We determine the biaxial strain in the (010) plane at which the maximum atomic spin moment of MnB (Cmcm) reaches 1.686 μB within 0.007 μB, using PBEsol calculations in VASP. Within this study, simulations are restricted to -1.6, -0.8, 0, +0.8 and +1.6 %.

A first calculation at +0.8 % returns 1.739 μB. This is too high, and one run does not indicate the direction, so a second run at +1.6 % follows. It gives 1.768 μB. Linear estimation from the last two points suggests about −0.66 %, so −0.8 % is run next, yielding 1.672 μB. The target lies between the results at −0.8 % and +0.8 %, so 0 % is tried next. It gives 1.707 μB. Between the adjacent settings −0.8 % and 0 %, the results enclose the target of 1.686 μB. Neither lies within the tolerance, however. The best available setting is −0.8 %, giving 1.672 μB. A linear estimate puts the target at roughly −0.48 %.